# Worked example: tuning the lattice parameter c of Al2GaSb2As (Imm2) through the pressure

Using UPET and PET-OMat-S, we search for the pressure at which Al2GaSb2As (Imm2) reaches a lattice parameter c of 6.0002 Å within 0.0090 Å. Calculations are available only at the following settings: 0, 1.5, 3, 4.5 and 6 GPa.

We begin at 0 GPa and obtain 6.0563 Å. Recall that pressure usually shortens the lattice parameters. The value so far being too high, the next run takes 1.5 GPa, and the result is 6.0015 Å. This is within the tolerance, so the search ends.